# Finding the share of K replaced by Rb at which K2SnI6 (P2_1/c) reaches a target mean nearest-neighbour distance

The aim of this numerical experiment is to find the share of K replaced by Rb at which the mean nearest-neighbour distance of K2SnI6 (P2_1/c) reaches 3.0679 Å, within 0.0020 Å, using r2SCAN calculations in VASP 6.6.1. Only the settings 0, 25, 50, 75 and 100 % are admissible in the runs, which means that the search proceeds over these values alone.

At 100 %, the starting point of the search, the result is 3.0780 Å.

With the first run placed at the outermost setting and its result above the target, every remaining candidate lies on one side. The next step is 50 %, and it gives 3.0587 Å.

A straight line through the last two runs reaches the target at about 74 %. The nearest available setting is 75 %, and there the calculation gives 3.0673 Å.

The result therefore agrees with the target of 3.0679 Å within the tolerance, and no further runs are needed.